Adjustment of biaxial strain in the (11-20) plane to set the band gap of MgCO3 (R-3c)

At which biaxial strain in the (11-20) plane does the band gap of MgCO3 (R-3c) come to 4.913 eV, within 0.008 eV? Runs with PBE in VASP were made to find out. The set of settings was fixed in advance at -1.5, 0, +1.5 and +3 %, so runs could be made at these values only.

The search began at 0 %, which gave 4.971 eV. Too high so far. One run alone could not show the direction, and a second was made at -1.5 %, with 5.012 eV. A linear estimate from the last two runs put the target at about +2.1 %. The run was made at +1.5 %, the nearest available, and gave 4.912 eV. The value lay within the tolerance, which ended the search.

The following table lists the runs in the order they were made.

| strain (%) | band gap (eV) |
|---|---|
| 0 | 4.971 |
| -1.5 | 5.012 |
| 1.5 | 4.912 |